## Identification of a crystal with a target ionisation energy among films with (100) faces

For a set of 12 films with (100) faces, a candidate with an ionisation energy of 6.964 eV, within 0.200 eV, was sought. The calculations were performed with VASP and LDA, one candidate at a time. Prior to these calculations, all structures were relaxed at the PBEsol level.

The band gap of each candidate, as known from earlier calculations, is listed in the following table.

\begin{tabular}{lrrr}
\hline
candidate & crystal structure & film & band gap (eV) \\
\hline
PbClF(100) & P4/nmm & 8.1 Å & 3.69 \\
SiO2(100) & Pna2\_1 & 5.1 Å & 5.51 \\
La2AlGaO6(100) & I4/m & 10.8 Å & 3.24 \\
Al3As2P(100) & I-4m2 & 4.0 Å & 1.87 \\
GeO2(100) & rutile & 6.6 Å & 2.23 \\
Si2Ge(100) & C2/m & 11.7 Å, H-capped & 0.87 \\
Al5As4P(100) & Imm2 & 6.0 Å & 0.23 \\
MgTa2O6(100) & P4\_2/mnm & 9.5 Å & 3.26 \\
RbLiSe(100) & P4/nmm & 6.8 Å & 1.72 \\
Al4GaAs5(100) & Imm2 & 6.0 Å & 0.22 \\
AlGaO3(100) & C2/m & 17.5 Å & 3.10 \\
Al2AsP(100) & Pmn2\_1 & 9.9 Å & 0.81 \\
\hline
\end{tabular}

Earlier results for films with (100) faces show that those with a larger band gap mostly have a higher ionisation energy. This trend was used to guide the choice of candidates.

A value of 6.512 eV was obtained for the first candidate, La2AlGaO6(100).

A crystal with a larger band gap was required, since the result was too low. For PbClF(100), with 3.69 eV, the calculation yielded 6.952 eV.

Agreement within the tolerance was thereby obtained, and the search among the crystals was ended after two runs.